### Picking one crystal from crystals of space group P3m1 by its density

Target: a density of 11.567 g/cm³, within 0.300 g/cm³, among 14 crystals of space group P3m1. Calculations run one candidate at a time, with r2SCAN in the unnamed code.

Known mean atomic mass of each candidate:

\begin{tabular}{lr}
\hline
candidate & mean atomic mass (u) \\
\hline
TiAlAg & 60.9 \\
Sc3Ga5N8 & 37.2 \\
Si5C & 25.4 \\
Al5InN6 & 27.8 \\
TaWMoAs3 & 114.3 \\
Si3Ge2SnC2 & 46.5 \\
TiTaMo & 108.3 \\
CdZnS2 & 60.5 \\
MgNiCu & 48.8 \\
TaVC & 81.3 \\
V3Al2WC2 & 51.8 \\
Si3SnC2 & 37.8 \\
HfTa2SiC4 & 77.1 \\
Al2CuRh & 55.1 \\
\hline
\end{tabular}

For crystals of space group P3m1, earlier calculations found a higher density mostly where the mean atomic mass is higher. The next candidate is picked on that basis.

A first calculation for Si3Ge2SnC2 gives 4.543 g/cm³. Since the value is too low, TiTaMo is tried next for its higher mean atomic mass of 108.3 u. It gives 10.754 g/cm³. To raise the result, the next crystal has a higher mean atomic mass: TaWMoAs3, at 114.3 u. Its calculation gives 11.464 g/cm³. This is the crystal sought, and the search ends.